I look for a surface energy of 1.44 J/m², within 0.09 J/m², among 11 films that contain tungsten. Each candidate is calculated separately with PET-OMAD-S in UPET. Earlier calculations give the mean nearest-neighbour distance of each candidate:

| candidate | crystal structure | film | mean nearest-neighbour distance (Å) |
|---|---|---|---|
| HfWO4(010) | Pmmm | 10.3 Å | 1.96 |
| Ta2WMo2(010) | Fmmm | 6.8 Å | 2.71 |
| TaWMo3(010) | Cm | 4.5 Å | 2.54 |
| WSiC2(11-20) | R3m | 7.7 Å | 1.88 |
| W3Si4Ge2(010) | Fmm2 | 13.9 Å | 2.56 |
| WMo2(001) | Cmcm | 4.4 Å | 2.58 |
| TiTa2W3(100) | P2/m | 8.4 Å | 2.63 |
| NbWO4(010) | Cmmm | 7.1 Å | 1.95 |
| W3Mo2(110) | C2/m | 12.6 Å | 2.63 |
| WMoC2(100) | Imm2 | 5.8 Å | 2.08 |
| RuWO4(100) | Cmmm | 6.8 Å | 1.89 |

I rely on a trend seen in earlier results for films that contain tungsten: a larger mean nearest-neighbour distance usually means a higher surface energy.

I begin with RuWO4(100) and get a surface energy of 1.25 J/m². Below target. The next choice is HfWO4(010), with a larger mean nearest-neighbour distance of 1.96 Å, giving 1.46 J/m². So this is the one, and I stop here.